A target density of states near the Fermi level among crystals that contain nitrogen

The task: find, among 8 crystals that contain nitrogen, a crystal whose density of states near the Fermi level is 0.20 states/eV per atom within 0.01 states/eV per atom. We run PBE+D3(BJ) in VASP, one candidate at a time.

Listed below is the known mean atomic mass for each of the candidates.

```
candidate  structure  mean atomic mass (u)
AlB3AsN3        Pmm2                    22
CdSe3N          C2/m                    73
WMoBr2N2       P-6m2                    78
Y2BBr2N           Cm                    60
InPN2           P3m1                    43
B3SbN4          Pmm2                    26
GaB3AsN3        Pmm2                    27
B4AsN3          Imm2                    20
```

In earlier results for crystals that contain nitrogen, the density of states near the Fermi level was mostly higher where the mean atomic mass was higher. This tells us which candidate to try next.

1. For AlB3AsN3, the first candidate, the density of states near the Fermi level is 0.11 states/eV per atom.
2. Since that is too low, we choose GaB3AsN3, with a higher mean atomic mass of 27 u, and obtain 0.17 states/eV per atom.
3. Too low, which points to a higher mean atomic mass. Y2BBr2N, at 60 u, gives 0.34 states/eV per atom.
4. Too high. We move to a lower mean atomic mass and take InPN2, with 43 u, which gives 0.22 states/eV per atom.

Look at the interval first. The rule and the results put the wanted mean atomic mass between 27 u and 43 u. Then look at what is still untried: none of it lands in that interval. That leaves InPN2 as the closest result, at 0.22 states/eV per atom, after four runs.